### Finding the biaxial strain in the (0001) plane at which AlBN2 (P3m1) reaches the wanted volume per atom

We want to know at which biaxial strain in the (0001) plane the volume per atom of AlBN2 (P3m1) comes to 8.730 Å³, give or take 0.040 Å³. The calculations were done with PET-OMat-S in UPET 0.3.1. I should say that runs are possible at -3, -1.5, 0, +1.5 and +3 % and at nothing in between.

At -3 %, the first calculation gave 7.851 Å³.

The value so far is too low. Since stretching a crystal usually gives it more volume, the next setting belongs on the side that corrects this, so I tried 0 %, which gives 8.290 Å³.

A straight line through the last two runs reaches the target at about +3.0 %. The nearest setting available is +3 %, which gave 8.727 Å³.

That meets the target within the tolerance, so there was no need to go further. In all, the search used three runs.